### Determination of the biaxial strain in the (0001) plane yielding a specified mean nearest-neighbour distance for Ti2CN (R-3m)

For Ti2CN (R-3m), the biaxial strain in the (0001) plane that brings the mean nearest-neighbour distance to 2.131 Å within 0.001 Å was sought through calculations with LDA in Quantum ESPRESSO. Only the values 0, +0.75, +1.5 and +2.25 % can be sampled in the calculations.

The first run, at 0 %, gave 2.108 Å. The result up to this point was too low. This, together with the fact that stretching a crystal usually moves its atoms apart, led to +0.75 % being calculated next, and 2.115 Å was obtained.

By a linear estimate, the target is reached at about +2.46 %. The run at the nearest setting, +2.25 %, yielded 2.131 Å. This result is within the tolerance, so the search was concluded.